**Ga2AsP (P3m1): adjusting pressure to reach a set lattice parameter c**

The lattice parameter c of Ga2AsP (P3m1) should come to 6.469 Å, within 0.007 Å. The pressure that achieves this is sought with r2SCAN in GPAW. Runs are possible only at 0, 1.5, 3 and 4.5 GPa.

Run one: 0 GPa, giving 6.484 Å. The value so far is too high. Since pressure usually shortens the lattice parameters, the next setting is 3 GPa. It gives 6.414 Å.

With the target bracketed by 0 GPa and 3 GPa, 1.5 GPa is tried next. Result: 6.448 Å. Between 0 GPa and 1.5 GPa, two neighbouring settings, the result passes 6.469 Å. Neither is close enough. 0 GPa is nearest, with 6.484 Å. By a straight line, the target would be reached at about 0.6 GPa.

Every run mentioned so far is collected in the following table, first to last.

```
pressure (GPa)  c (Å)
0               6.484
3               6.414
1.5             6.448
```